### Screening crystals that contain magnesium by band gap

I searched 14 crystals that contain magnesium for a band gap of 5.3 eV, allowing 0.1 eV. The calculations were made with PBE in the unnamed plane-wave code, one candidate after another.

The following table gives the mean nearest-neighbour distance of the candidates, taken from earlier calculations.

| candidate | structure | mean nearest-neighbour distance (Å) |
|---|---|---|
| Mg3Al2N4 | C2/c | 1.99 |
| RbMg2AsSe | I-4m2 | 2.70 |
| Mg2AgPd | P4/mmm | 2.80 |
| MgIn2Sn | Cmmm | 3.25 |
| MgBe3O4 | Amm2 | 1.67 |
| Li4MgHg3 | Im-3m | 2.88 |
| MgCdSn2PbS5 | I4mm | 2.68 |
| MgZn7O8 | Pm | 2.00 |
| Mg2ZnCd4S7 | R-3m | 2.67 |
| Mg5HgSe2S4 | Cm | 2.50 |
| Mg2InAgSe4 | Cm | 2.59 |
| MgZnAl3InO8 | Cm | 1.93 |
| MgCu2SiS4 | Pmn2_1 | 2.23 |
| Mg2BrCl3 | P-6m2 | 2.47 |

To choose the next candidate, I relied on earlier results for crystals that contain magnesium: those with a larger mean nearest-neighbour distance mostly show a smaller band gap.

I began with Mg2ZnCd4S7, whose band gap came out as 0.5 eV.

To bring the value up, the next crystal needed a smaller mean nearest-neighbour distance. I took MgBe3O4, with 1.67 Å, and the result was 5.3 eV.

This crystal is therefore the one sought, found after two runs.